The share of In replaced by Ga at which the bulk modulus of InP (zinc blende) equals 80.75 GPa within 0.70 GPa is sought. Calculations are carried out with PET-MAD-S 1.6+D3(BJ) in UPET 0.3.1. No setting other than 0, 25, 50, 75 and 100 % can be used in a run.

The initial setting is 75 %, for which the calculation gives 77.58 GPa.

Because a single run gives no indication of how the setting should be changed to raise the value, a second run is performed at 100 %. The result is 80.94 GPa. With this result inside the tolerance, the search is complete after two runs.